Which of these 10 crystals of four elements has a bulk modulus of 60.70 GPa, within 6.00 GPa? We calculate the bulk modulus one candidate at a time with PBE in the unnamed plane-wave code.

We already have the volume per atom for all candidates from earlier work, as follows.

```
candidate    structure  volume per atom (Å³)
LaYAl2O6         P-3m1                 12.88
Al2Ga3SbAs4        R3m                 24.86
ZnCdGeO4          Pmma                 12.17
CdHgSeS           P3m1                 28.30
Al2Ga3BiAs4        R3m                 25.42
HfSi2SnO8        I-4m2                 11.06
AlGaPN          P222_1                 15.53
ScAl3In2N6          Cm                 12.96
Al2Ga2As3P        Fmm2                 22.88
ScAl2GaO6           R3                  9.85
```

Previous calculations on crystals of four elements show a pattern: where the volume per atom is larger, the bulk modulus is mostly lower. This steers our choice.

First up is AlGaPN, with a bulk modulus of 111.64 GPa.

Too high. Going to a larger volume per atom, we tried Al2Ga2As3P (22.88 Å³) and got 67.83 GPa.

Going by a linear estimate from the last two results, the target lies at a volume per atom of about 24.08 Å³. The best match left is Al2Ga3SbAs4 at 24.86 Å³, giving 59.06 GPa.

With that, we have found the crystal we wanted, and no further candidates need checking.